One candidate at a time, PBEsol calculations in SIESTA give the minimum direct gap of 15 crystals that contain nitrogen until one reaches 1.65 eV, within 0.10 eV. Structures come from an earlier relaxation with PBE.

Known in advance, the mean atomic mass of each candidate is listed below:

<table>
<tr><th>candidate</th><th>structure</th><th>mean atomic mass (u)</th></tr>
<tr><td>Al5GaN6</td><td>R3</td><td>24.1</td></tr>
<tr><td>ScAl2Ga4InN8</td><td>I-4m2</td><td>37.8</td></tr>
<tr><td>MgSiN2</td><td>Pna2_1</td><td>20.1</td></tr>
<tr><td>Ga2B3P2N3</td><td>Cm</td><td>27.6</td></tr>
<tr><td>HfSi5N8</td><td>I-4</td><td>30.8</td></tr>
<tr><td>Si2GeN4</td><td>Cc</td><td>26.4</td></tr>
<tr><td>GeSn5N8</td><td>I-4</td><td>55.6</td></tr>
<tr><td>Sc2Al3InN6</td><td>Amm2</td><td>30.8</td></tr>
<tr><td>AlGaBN3</td><td>P3m1</td><td>24.9</td></tr>
<tr><td>Na3WN3</td><td>Cc</td><td>42.1</td></tr>
<tr><td>ScGaN2</td><td>P3m1</td><td>35.7</td></tr>
<tr><td>GaAlN2</td><td>Pmn2_1</td><td>31.2</td></tr>
<tr><td>Ge3N4</td><td>Fd-3m</td><td>39.1</td></tr>
<tr><td>YGaN2</td><td>P3m1</td><td>46.7</td></tr>
<tr><td>Y2Al5BN8</td><td>P3m1</td><td>27.2</td></tr>
</table>

Earlier results for crystals that contain nitrogen show that a higher mean atomic mass mostly goes with a smaller minimum direct gap. This guides the choice.

1. The first candidate is Al5GaN6. Its minimum direct gap comes out as 3.66 eV.
2. To bring the value down, the next candidate has a higher mean atomic mass: Na3WN3 (42.1 u). It returns 1.69 eV.

That matches 1.65 eV within the tolerance, so this is the crystal.